Determination of the pressure at which Nb2SnO6 (P-3m1) attains a target effective hole mass

It was to be determined at which pressure the effective hole mass of Nb2SnO6 (P-3m1) comes to 1.46 mₑ within 0.01 mₑ. Calculations were performed with VASP 6.6.1 at the r2SCAN level. Calculations can be performed only at the following settings: 0, 2, 4 and 6 GPa.

Initially, 2 GPa was used, and 1.52 mₑ was obtained. The first value lies above the target. To establish which way to proceed, a second run was carried out at 0 GPa. The result was 1.61 mₑ. The last two results, joined by a straight line, place the target at about 3.3 GPa. At 4 GPa, the nearest setting available, 1.46 mₑ was obtained. The target of 1.46 mₑ is thus met within the tolerance, and the search is ended after three runs.